### How the biaxial strain in the (001) plane can be chosen to give Na2SO4 (Fddd) a set density

The question for Na2SO4 (Fddd) is this: at which biaxial strain in the (001) plane does its density come to 2.670 g/cm³, within 0.010 g/cm³? Calculations with r2SCAN in VASP 6.6.1 will tell us. In answering this, we are restricted to the settings at which a run can be made, namely -1.5, 0, +1.5 and +3 %.

Our first run is made at 0 % and returns 2.730 g/cm³.

So far the result is too high. Physics tells us that stretching a crystal usually lowers its density, and following that hint we move to +1.5 %, where the value comes out at 2.664 g/cm³.

The result therefore lies close enough to the target of 2.670 g/cm³, and we stop after two runs.

If we interpolate between the runs, the value of exactly 2.670 g/cm³ corresponds to about +1.36 %.